The task is to find, among 9 crystals that contain niobium, one with a density of states near the Fermi level of 0.25 states/eV per atom within 0.02 states/eV per atom. Candidates are calculated one by one with PBEsol in VASP. The mean nearest-neighbour distance of each candidate is known from earlier calculations and is listed below.

| candidate | structure | mean nearest-neighbour distance (Å) |
|---|---|---|
| BaCaNb2O6 | Pmm2 | 2.1516 |
| NbSi2Ge2C | Imm2 | 2.1655 |
| TaNbMoP3 | Amm2 | 2.4861 |
| TiNb3Al2C2 | P3m1 | 2.3220 |
| TiNbAl2Ru | I4mm | 2.6459 |
| ZrNbMo2N4 | Cmmm | 2.1716 |
| Nb2CrFe | P4/mmm | 2.6291 |
| Zr2HfNb2N5 | Cm | 2.1902 |
| Nb2VC | P6_3/mmc | 2.3301 |

Among crystals that contain niobium, a larger mean nearest-neighbour distance has mostly gone with a higher density of states near the Fermi level in earlier results, and the search uses this as a guide.

First comes ZrNbMo2N4. Its density of states near the Fermi level is 0.59 states/eV per atom. Too high, so the search moves to a smaller mean nearest-neighbour distance. The choice is BaCaNb2O6, with 2.1516 Å, which gives 0.25 states/eV per atom. This is the crystal that was looked for, and the search stops here.